Goal of this workflow: a band gap of 2.962 eV (within 0.010 eV) for ZnBe10CdO12 (P1), reached by adjusting the biaxial strain in the (010) plane. Each run is a PBE calculation in VASP. You can choose from 0, +1, +2 and +3 %. Other settings cannot be run.

Our first setting is +1 %, which gives 3.155 eV. That is too high, and one run does not tell us which way to go, so we try 0 % next. It gives 3.242 eV.

A linear estimate from the last two runs suggests +3.2 %. The nearest setting on offer is +3 %, and it gives 2.967 eV. This meets the target within the tolerance. The search took three runs in total.